The aim is to identify which of 9 crystals of space group Pmm2 that contain arsenic has a mean nearest-neighbour distance of 2.51 Å, within 0.01 Å. The mean nearest-neighbour distance is calculated for one candidate at a time with PET-OMAD-S in UPET 0.3.1.

For guidance, the mean atomic mass of every candidate, known in advance, is tabulated below.

\begin{tabular}{lr}
\hline
candidate & mean atomic mass (u) \\
\hline
NbMoAs2 & 84.67 \\
Al3Ga3As5N & 56.56 \\
In4As3P & 89.38 \\
TaNb3BiAsP2 & 100.69 \\
Cd3AsP & 88.63 \\
Ga5InAs6 & 76.08 \\
CuPd2AsP & 76.46 \\
AlGaIn2As4 & 78.25 \\
Al3InAs2P2 & 50.94 \\
\hline
\end{tabular}

The choice of candidates is guided by earlier results for crystals of space group Pmm2 that contain arsenic, in which a higher mean atomic mass mostly goes with a larger mean nearest-neighbour distance.

The search begins with Ga5InAs6, giving 2.47 Å.

Being below the target, the result points to a higher mean atomic mass. For NbMoAs2 (mean atomic mass 84.67 u), the calculation gave 2.56 Å.

Joining the last two results by a straight line, the target corresponds to a mean atomic mass of approximately 79.90 u. The calculation for AlGaIn2As4, the nearest remaining candidate at 78.25 u, gave 2.51 Å.

The target of 2.51 Å is thereby met within the tolerance, and this crystal is identified as the one sought.